We look for the biaxial strain in the (001) plane at which Cu3AsS4 (P-43m) has a mean nearest-neighbour distance of 2.2611 Å, within 0.0007 Å, using PET-OMAD-S calculations in UPET. Calculations are available only at the following settings: 0, +0.8, +1.6 and +2.4 %.

Starting at +0.8 %, the run gives 2.2590 Å. So far the result is too low. It is known that stretching a crystal usually moves its atoms apart. The search therefore continues with +2.4 % and obtains 2.2664 Å. The linear estimate from the last two runs is about +1.25 %. We take +1.6 %, the nearest setting available, and obtain 2.2626 Å. Neither +0.8 % nor +1.6 % gives a result within the tolerance, although the target of 2.2611 Å falls between them and no setting lies in between. Of the two, +1.6 % comes closer, with 2.2626 Å. A straight line through both results meets the target at roughly +1.27 %.